At what thickness of a film with (11-20) faces is the band gap of ZnCd3Te2Se2 (P3m1) equal to 1.83 eV, within 0.06 eV? We settle this with PBE calculations in CP2K. Calculations can be done at 4.4, 6.7, 8.9 and 11.1 Å and at no other settings.

Our first calculation is at 11.1 Å, and it gives 1.33 eV. We started at the edge of the range and landed too low. From here the search can only go one way, so we try 6.7 Å. This gives 1.84 eV. That is within the tolerance, so the search ends here after two runs.